### A beginner's guide to choosing among crystals that contain manganese by net spin moment per atom

Here we search 12 crystals that contain manganese for one with a net spin moment per atom of 1.28 μB, with a tolerance of 0.06 μB. Each step is a PBEsol calculation in SIESTA 5.4.2 for a single candidate.

Earlier calculations give the density of states near the Fermi level for every candidate, as shown in the following table.

```
candidate               DOS within 0.2 eV of the Fermi level (states/eV per atom)
BaMn2As2 (I4/mmm)                                                            0.11
MnMoS3 (P2_1/m)                                                              0.39
NbMnAs2 (P-3m1)                                                              0.63
Ba2MnCu2Se2O2 (I4/mmm)                                                       0.31
MnNiTe2 (P-3m1)                                                              0.54
MnGaRh2 (Heusler)                                                            0.66
MnSb (NiAs type)                                                             0.63
Mn6ZnAlC2 (P4/mmm)                                                           0.79
Mn4SeS3 (P3m1)                                                               0.42
VMnO4 (Cmmm)                                                                 0.46
Mn3Sn (P6_3/mmc)                                                             1.02
MnPb (CsCl type)                                                             1.08
```

For crystals that contain manganese, earlier results suggest that a higher density of states near the Fermi level usually goes with a larger net spin moment per atom. This helps us decide which candidate to try. The first candidate is MnGaRh2, and its net spin moment per atom comes out as 1.03 μB. Too low. The next candidate should have a higher density of states near the Fermi level, so we take Mn6ZnAlC2, at 0.79 states/eV per atom, and get 0.96 μB. Against our expectation, Mn6ZnAlC2 gives a result further from the target. Clearly more than the density of states near the Fermi level matters here, and we carry on. To bring the value up toward the target, we try Mn3Sn, with a higher density of states near the Fermi level of 1.02 states/eV per atom. The result is 1.26 μB. We are now close enough to the target of 1.28 μB, and this crystal is the one we wanted.